## Which of the films with (100) faces has the wanted ionisation energy

Our search covers 11 films with (100) faces. The target is an ionisation energy of 4.91 eV with a tolerance of 0.20 eV. Each step is one calculation with PBEsol in VASP. Earlier calculations give the mean nearest-neighbour distance of each candidate. The table below lists these values.

```
candidate        crystal structure                     film  mean nearest-neighbour distance (Å)
HfSiO4(100)                 P4/nbm                   10.1 Å                                1.745
Sc2GeTe4(100)                I-4m2                    8.7 Å                                2.790
YSc2InN4(100)                I-4m2                    6.9 Å                                2.219
PbO2(100)                   rutile                   10.0 Å                                2.149
LiCuO2(100)                   C2/m                    7.5 Å                                1.886
BaZnAsF(100)                P4/nmm                    4.2 Å                                2.484
Al2GaAs2P(100)                Imm2                    9.9 Å                                2.394
MgSiO3(100)                   C2/m                   10.3 Å                                1.774
Pb2SeS(100)                 P4/nmm                    4.2 Å                                2.757
Mg3ZnCd2O6(100)                  –  13 Å, Cd at the surface                                2.102
MgTa2O6(100)              P4_2/mnm                    9.5 Å                                1.921
```

Earlier results for films with (100) faces show that those with a larger mean nearest-neighbour distance mostly have a lower ionisation energy. We use this to guide the choice.

We start the search with PbO2(100) and obtain 7.71 eV. That is too high, so next we pick a crystal with a larger mean nearest-neighbour distance: Sc2GeTe4(100), at 2.790 Å. It gives 4.69 eV. Following the straight line through the last two results leads to a mean nearest-neighbour distance near 2.743 Å. The best match left is Pb2SeS(100), at 2.757 Å. Its value is 4.84 eV. That value is near enough to the target, and we stop here with this crystal.